## Step by step: matching a target elastic constant C12 among crystals that contain indium

Among 13 crystals that contain indium, we look for one whose elastic constant C12 comes to 156.57 GPa, allowing 4.00 GPa either way. We calculate the elastic constant C12 with SevenNet-l3i5 in SevenNet, one crystal at a time.

Before we begin, it helps to look at the volume per atom of each candidate. The values come from earlier calculations and are shown below.

| candidate | structure | volume per atom (Å³) |
|---|---|---|
| InAs | wurtzite | 29.548 |
| InCoAu2Sb | P3m1 | 21.152 |
| ScIn3 | Cu3Au type | 23.338 |
| InCuSe2 | R-3m | 20.692 |
| GaInAsN | P3m1 | 19.654 |
| InP | R-3m | 27.053 |
| CuInS2 | P6_3/mmc | 23.822 |
| Ga3InO6 | R3 | 10.812 |
| GaIn3N4 | P-43m | 14.933 |
| RbIn6Ag4 | P-6m2 | 25.416 |
| In2BiSe4 | P4/nnc | 32.377 |
| In2AuSb3 | P-3m1 | 27.975 |
| GaIn3Sb2P2 | R3m | 29.819 |

Earlier results for crystals that contain indium show that those with a larger volume per atom mostly have a lower elastic constant C12. We can use this to guide our choice among the candidates.

1. To begin, we calculate RbIn6Ag4 and obtain an elastic constant C12 of 33.53 GPa.
2. Since the value is too low, a crystal with a smaller volume per atom is chosen next. This is Ga3InO6, with 10.812 Å³, and it gives 154.72 GPa.

This matches the target of 156.57 GPa, so this crystal is the one we were looking for. The search took two runs.